Among 10 crystals that contain silicon, a crystal with a volume per atom of 14.665 Å³ (tolerance 0.600 Å³) is sought. Candidates are calculated one after the other with PBEsol using VASP. The following table gives the mean atomic mass, already known, for every candidate.

```
candidate         mean atomic mass (u)
Pd2SiGe (P4mm)                      78
PdSi (P4/nmm)                       67
Si3Sn7 (R3m)                        92
Nb2SiO (Imm2)                       57
Zn2SiGeSb4 (I-4)                    90
Mg4SiSnO8 (I-4)                     27
NiIrRuSi6 (Imm2)                    58
ZnAl6SiN8 (Pm)                      23
Zr4SiGe3 (Pmm2)                     76
NbMoSiC (Pmm2)                      57
```

Earlier results for crystals that contain silicon show that a higher mean atomic mass mostly goes with a larger volume per atom. This is used to guide the choice of candidates.

A first calculation is made for ZnAl6SiN8, giving 10.433 Å³. The value falls short of the target. Next, Mg4SiSnO8 is chosen for its higher mean atomic mass (27 u), and 12.499 Å³ is obtained. Too low a value calls for a higher mean atomic mass, and Nb2SiO, with 57 u, is calculated next, yielding 13.550 Å³. By a straight line through the last two points, the target lies near a mean atomic mass of 89 u. Zn2SiGeSb4, with 90 u, comes closest and gives 27.644 Å³. A straight line through the last two results puts the target at a mean atomic mass of about 60 u. Of the candidates left, NiIrRuSi6 comes nearest, at 58 u. It gives 14.327 Å³. This crystal is accordingly taken as the one that was looked for, and no further crystals are examined.